Selecting a crystal with a target band gap from crystals of three elements

Among 14 crystals of three elements, the aim was to find one with a band gap of 1.4 eV within 0.1 eV. The band gap was calculated for one candidate at a time with r2SCAN in GPAW. All crystal structures had been relaxed with rev-vdW-DF2 before these calculations. The mean atomic mass was already known for every candidate and is listed below.

| candidate | structure | mean atomic mass (u) |
|---|---|---|
| Ga2Cd2O5 | P-3m1 | 49.4 |
| AlB2N3 | Fmm2 | 15.1 |
| MgGeO2 | P4mm | 32.2 |
| MgSiF6 | P4/mmm | 20.8 |
| TaMoTe4 | P-6m2 | 131.2 |
| InBN2 | P-62m | 38.4 |
| Pt2Se3S | Cm | 109.9 |
| NiPTe3 | C2/m | 94.5 |
| NiPS3 | C2/m | 37.2 |
| WMoSe4 | P-6m2 | 99.3 |
| W4Te7Se | Pm | 142.3 |
| Sc4GeTe7 | P-3m1 | 95.5 |
| Sn2SeS | Pmc2_1 | 87.1 |
| MoSnTe4 | P3m1 | 120.8 |

Earlier results for crystals of three elements showed that those with a higher mean atomic mass mostly had a smaller band gap. This guided the choice of candidates.

For Ga2Cd2O5, the first crystal calculated, the result was 1.2 eV. The next candidate, InBN2, was chosen for its lower mean atomic mass of 38.4 u, because the previous value was too low. It gave 1.4 eV. This crystal met the requirement, and the search ended after two runs.